Sought: the strain along [11-20] under uniaxial stress at which the band gap of AlN (wurtzite) reaches 4.15 eV, within 0.01 eV. This is answered by calculations with PBEsol in FLEUR MaX-R8.1. No settings other than -2.25, -1.5, -0.75 and 0 % are available for runs.

A first run at 0 % gives 4.09 eV. The result from the first run, made at one end of the settings, is too low. The search is thus confined to one side, and -0.75 % follows. The value obtained is 4.15 eV. This is close enough to the target. The search was completed in two runs.